PBEsol calculations in VASP 6.6.1 locate the biaxial strain in the (0001) plane that gives Fe2CoNi2 (R-3m) a volume per atom of 10.66 Å³, within 0.02 Å³. The available runs cover -1.5, -0.75, 0, +0.75 and +1.5 % and no settings in between.

A first calculation at 0 % returns 10.71 Å³. The current result is too high, and stretching a crystal usually gives it more volume. The search therefore tries -0.75 % next and obtains 10.59 Å³. No setting meets the tolerance. The target of 10.66 Å³ lies between the results for the neighbouring settings -0.75 % and 0 %, but neither result comes close enough. The nearer one is 0 %, with 10.71 Å³, and a straight line between the two results reaches the target at about -0.31 %.